For HfSe2 (single layer), we seek the share of Se replaced by S at which the band gap equals 0.597 eV within 0.030 eV, using PBEsol calculations in GPAW. For reference, the available settings are 0, 25, 62.5, 87.5 and 100 %, and no others.

The search starts at 87.5 %, with a result of 0.915 eV.

This is too high. One run does not show which way to go, so a second run is made at 62.5 %. It gives 0.607 eV.

The value is now close enough to 0.597 eV, and the search ends after two runs.